I looked for a crystal among 10 crystals of space group C2/m whose formation energy is −0.385 eV/atom to within 0.040 eV/atom, computing one at a time with PBE in VASP. Each candidate's mean nearest-neighbour distance, from earlier calculations:

```
candidate    mean nearest-neighbour distance (Å)
MgZn2Cd2Se5                                2.693
Na2IrO3                                    2.142
Pd3BiSbSe2                                 2.577
Zn2Al5                                     2.808
TiV2CrO8                                   1.774
Hf5NbC6                                    2.294
TaMnSi4                                    2.552
Ni3Cu5Pt2                                  2.562
HfNb2C3                                    2.257
MgSnC2N4                                   1.521
```

The choice uses a trend from earlier results for crystals of space group C2/m: where the mean nearest-neighbour distance is larger, the formation energy is mostly higher too. Starting with Zn2Al5: 0.017 eV/atom. Since the value is too high, the next candidate is Pd3BiSbSe2, whose mean nearest-neighbour distance is smaller (2.577 Å). Result: −0.370 eV/atom. −0.370 eV/atom for Pd3BiSbSe2 is close enough to −0.385 eV/atom. That took two runs.